## The biaxial strain in the (11-20) plane at which Al2GaSb2As (P3m1) reaches a given in-plane stress

This part of the data set asks at which biaxial strain in the (11-20) plane the in-plane stress of Al2GaSb2As (P3m1) reaches 1.035 GPa, within 0.200 GPa. The answer comes from calculations with PBE in VASP. Within this data set, results can only be looked up at -2, -1, +1 and +2 %.

A first run is made at -2 %. It gives -2.327 GPa.

So far the value is too low. It is known that more stretching needs more tensile stress. This points to -1 % as the next setting, and the run there gives -1.146 GPa.

The last two runs define a straight line that meets the target at about +0.8 %. The nearest setting available is +1 %, where the calculation gives 1.045 GPa.

That lies close enough to the target of 1.035 GPa, so no further runs are needed.

Below, the runs described in this section are gathered in one table, kept in the order in which they were made.

```
strain (%)  in-plane stress (GPa)
-2                         -2.327
-1                         -1.146
1                           1.045
```